Calculations with PBE in VASP serve to find the biaxial strain in the (0001) plane at which the minimum direct gap of Li2Zn2AsP (R3m) equals 0.74 eV within 0.02 eV. No settings other than 0, +1.2, +2.4 and +3.6 % were accessible to the calculations.

Starting at 0 %, the result is 0.93 eV. The first run, at the extreme end of the available settings, gives a value above the target, so only the settings on one side remain. The next is +1.2 %, which gives 0.86 eV.

A straight line through the last two runs reaches the target at about +3.3 %. The nearest available setting, +3.6 %, gives 0.63 eV. Drawn through the last two runs, a straight line meets the target at about +2.5 %. The next run is at +2.4 %, the nearest setting, and gives 0.73 eV. This is close enough to the target, and four runs suffice.